Among 13 films that contain sodium I want to find one with an ionisation energy of 3.56 eV, within 0.20 eV. The ionisation energy is computed with r2SCAN in VASP for one candidate after another. Here is the band gap of each candidate, as found in earlier calculations.

| candidate | crystal structure | film | band gap (eV) |
|---|---|---|---|
| NaNiO2(100) | C2/m | 5.0 Å | 0.3 |
| NaF(110) | rock salt | 11.3 Å | 5.8 |
| NaHS(001) | P2_1/m | 11.6 Å | 4.0 |
| NaS(11-20) | P6_3/mmc | 4.5 Å | 2.2 |
| Na3P(10-10) | P6_3/mmc | 4.3 Å | 0.2 |
| NaLuSeS(100) | I4_1md | 11.2 Å | 2.6 |
| NaSb(001) | P2_1/c | 5.5 Å | 1.5 |
| NaZnSb(100) | P4/nmm | 8.8 Å | 0.4 |
| CsNa2Bi(110) | Heusler | 11.5 Å | 0.4 |
| NaBrO3(001) | P2_13 | 13.3 Å | 5.0 |
| Na2HfZnO4(010) | C2/m | 7.8 Å | 2.1 |
| KNa2AsO4(100) | I-42m | 11.5 Å | 4.0 |
| NaReO4(001) | I4_1/a | 11.5 Å | 3.8 |

Within films that contain sodium, earlier results point to a trend: the band gap and the ionisation energy mostly increase together. I choose the next candidate with this in mind.

The first candidate is NaBrO3(001). It gives 7.09 eV. Since the value lies above the target, I choose a crystal with a smaller band gap. This is NaSb(001) (1.5 eV), which gives 3.68 eV. This is near enough to 3.56 eV, and I take this crystal as the one sought.